Which biaxial strain in the (100) plane gives VMnB4 (Pmmm) the wanted density

Target: a density of 5.250 g/cm³, within 0.020 g/cm³, for VMnB4 (Pmmm). Setting varied: biaxial strain in the (100) plane. Method: PBE in VASP 6.6.1. The accessible settings are limited to -2.4, -1.2, 0, +1.2 and +2.4 %.

Starting at 0 %, the value is 5.353 g/cm³.

So far the result is too high. Because stretching a crystal usually lowers its density, the search moves to +2.4 %. The result there is 5.148 g/cm³.

By a linear estimate the target lies at about +1.2 %. The run at +1.2 %, the nearest setting, gives 5.250 g/cm³.

This is within the tolerance, so the search ends.